For Fe3C (Pnma), we look for the strain along [001] under uniaxial stress that gives a volume per atom of 9.59 Å³ within 0.01 Å³. The volume per atom is calculated with PBE, using GPAW. Runs can be done at -2, -1, 0, +1 and +2 %, and at no other setting.

We start at −1 %. The result is 9.55 Å³. At this point the result is too low. It is known that stretching a crystal usually gives it more volume. Applying this, the next setting is 0 %, and the run gives 9.59 Å³. This is within the tolerance, so the search ends.